There are 11 sheets that contain bromine to choose from. We want one whose ionisation energy is 6.351 eV, to within 0.090 eV. The ionisation energy is calculated for each candidate in turn, with GPAW 26.7.0 at the PBE+D3(BJ) level. Earlier calculations give the band gap of each candidate. The table below lists them.

```
candidate,form,band gap (eV)
NaLiNb2Br12,single layer,1.5
TiPbBr6,single layer,1.5
NbInP2Br2,single layer,0.4
Nb3Br8,2 layers,0.2
YBr3,3 layers,3.8
Bi4BrCl3O4,2 layers,2.5
Bi2BrClO2,single layer,2.6
Mg2BrCl3,single layer,5.6
MgBr2,single layer,4.9
GaSBr,2 layers,1.4
CuTeBr,2 layers,0.9
```

In earlier results for sheets that contain bromine, candidates whose band gap is larger mostly have an ionisation energy that is higher. We rely on this when choosing.

For TiPbBr6, the first candidate, we get 6.745 eV.

Above target. The next choice is CuTeBr, with a smaller band gap of 0.9 eV. Its result is 5.123 eV.

The last two results suggest, by a straight line, a band gap of about 1.4 eV. Among those left, GaSBr is nearest with 1.4 eV. It yields 6.364 eV.

With 6.364 eV, GaSBr is close enough to 6.351 eV. We stop here after three runs.